We search for the biaxial strain in the (0001) plane at which the density of HfS2 (CdI2 type) reaches 6.382 g/cm³ within 0.030 g/cm³, using PBE+D3(BJ) calculations in VASP 6.6.1. The available settings are limited to -3, -1.5, 0, +1.5 and +3 %.

At -3 %, the first calculation yields 6.568 g/cm³.

The current value is too high. Since stretching a crystal usually lowers its density, the next run uses -1.5 % and gives 6.400 g/cm³. The result meets the target of 6.382 g/cm³ within the tolerance, so the search stops after two runs.